Among 11 crystals of space group I-4m2, we look for one whose minimum direct gap lies within 0.05 eV of 0.56 eV. The calculations use GPAW at the WC level, one candidate at a time. Values of mean nearest-neighbour distance from earlier calculations are available for all candidates:

```
candidate    mean nearest-neighbour distance (Å)
ZnCd2SeS2                                   2.45
ScTaO4                                      1.99
SrLiGaP2                                    2.62
Sc2GeTe2Se2                                 2.75
AlB2AsP2                                    2.08
AlGa2Sb3                                    2.65
Al3Sb2As                                    2.58
AlGa2As3                                    2.46
Al3AsP2                                     2.39
AlGa2P3                                     2.37
Al3P2N                                      2.17
```

For crystals of space group I-4m2, earlier calculations indicate that a smaller minimum direct gap mostly accompanies a larger mean nearest-neighbour distance. The candidates are ranked accordingly.

The calculation for Sc2GeTe2Se2, the first candidate, yields a minimum direct gap of 0.36 eV.

Since the value is too low, AlGa2Sb3 is tried next because of its smaller mean nearest-neighbour distance of 2.65 Å. Its result is 0.39 eV.

The last two results, joined by a straight line, indicate a mean nearest-neighbour distance of around 2.08 Å. The closest candidate still available is AlB2AsP2 (2.08 Å). Its result is 0.58 eV.

As this falls within the tolerance, the search ends with this crystal after three runs.